Screening single layers for a specified effective hole mass

One candidate at a time, the effective hole mass of 15 single layers is calculated with PBEsol in VASP 6.6.1 until one comes to 0.853 mₑ, within 0.100 mₑ. Candidates and their minimum direct gap, from prior calculations:

```
candidate    minimum direct gap (eV)
LaTe2I2                          1.3
AgBiSb2Se6                       0.5
GaN                              2.6
AgBiP2Se6                        1.5
CdBiClO2                         3.2
SrIBr                            4.5
Mo3Se2S4                         1.7
YTeI                             2.3
Al2PBr                           1.6
ZnPbCl6                          1.8
PH6CF                            4.5
Ga3As3H2                         0.7
HfO2                             5.2
Ga3P3H2                          1.3
ScTa2BiS4O4                      1.8
```

Earlier results for single layers show that those with a larger minimum direct gap mostly have a larger effective hole mass. This guides the choice. The search starts with ZnPbCl6, which gives 3.819 mₑ. Since the value is above the target, a candidate with a smaller minimum direct gap follows: AgBiSb2Se6, at 0.5 eV. Result: 0.178 mₑ. Linear estimate: minimum direct gap about 0.7 eV. Nearest remaining candidate: Ga3As3H2, at 0.7 eV. Result: 0.134 mₑ. The result for Ga3As3H2 moved away from the target, against the rule of thumb. Minimum direct gap alone does not decide the outcome. The search continues. To bring the value up, AgBiP2Se6 is taken next, with a larger minimum direct gap of 1.5 eV. It gives 0.880 mₑ. This is the crystal sought, and the search ends.